We look for the biaxial strain in the (001) plane at which Ba2TiSnO6 (P4/mmm) has a mean nearest-neighbour distance of 2.190 Å. A result within 0.001 Å of this counts as a match. All runs use PET-OMat-S in UPET. Only the following settings are open to us for calculations: -1.5, -0.75, 0, +0.75 and +1.5 %. Any answer must come from one of these.

To start, we run the calculation at 0 %. It gives 2.198 Å.
Let us use what we know from physics. The current value is too high, and stretching a crystal usually moves its atoms apart. That points us toward −1.5 %, and the calculation gives 2.180 Å.
The last two runs define a straight line, and that line reaches the target near −0.67 %. The closest setting on offer is −0.75 %. It gives 2.189 Å.
This is close enough to the target of 2.190 Å, so the search ends after three runs.